Biaxial strain in the (110) plane and the volume per atom of MnFe3 (P4/mmm): locating a target value

Find the biaxial strain in the (110) plane for which the volume per atom of MnFe3 (P4/mmm) equals 11.444 Å³, within 0.020 Å³. The calculations use RPBE and run in VASP. The runs can be done at -2, -1, 0, +1 and +2 %. No other settings are possible.

We start at +2 %. The result is 11.724 Å³. We have a value that is too high. It is known that stretching a crystal usually gives it more volume. This points to +1 % as the next setting. That run gives 11.615 Å³.

A straight line through the last two runs reaches the target at about -0.6 %. The nearest setting available is -1 %. It gives 11.442 Å³. This is within the tolerance, so the search ends.

For reference, the runs are listed below in the order in which they were made.

| strain (%) | volume per atom (Å³) |
|---|---|
| 2 | 11.724 |
| 1 | 11.615 |
| -1 | 11.442 |